Sought is a crystal among 9 crystals that contain nitrogen whose maximum zone-centre phonon frequency without LO shift is 687.0 cm⁻¹ (within 10.0 cm⁻¹). Candidates are calculated one after the other with SevenNet-0, using SevenNet.

From earlier calculations, the following values of mean nearest-neighbour distance are available for the candidates:

```
candidate	structure	mean nearest-neighbour distance (Å)
Sc3Ge2N3O4	I-4m2	1.976
ScAl2N3	I-4m2	1.952
Sr2TiN2Cl2	I4/mmm	2.419
MgHgNF	P3m1	2.042
ZrTiCrN3	I4mm	2.092
Sc6InN7	C2/m	2.243
ScAlN2	P3m1	1.951
Ti2CrN3	Immm	2.083
Si2PbN4	I-42d	1.820
```

For crystals that contain nitrogen, earlier results indicate that the maximum zone-centre phonon frequency without LO shift is mostly lower when the mean nearest-neighbour distance is larger. This trend was applied when selecting candidates.

For ZrTiCrN3, the first candidate, a maximum zone-centre phonon frequency without LO shift of 547.3 cm⁻¹ is calculated.

With the result below the target, ScAlN2 is calculated next, as its mean nearest-neighbour distance of 1.951 Å is smaller. This yields 682.9 cm⁻¹.

This crystal matches the target of 687.0 cm⁻¹ within the tolerance and is taken as the result of the search.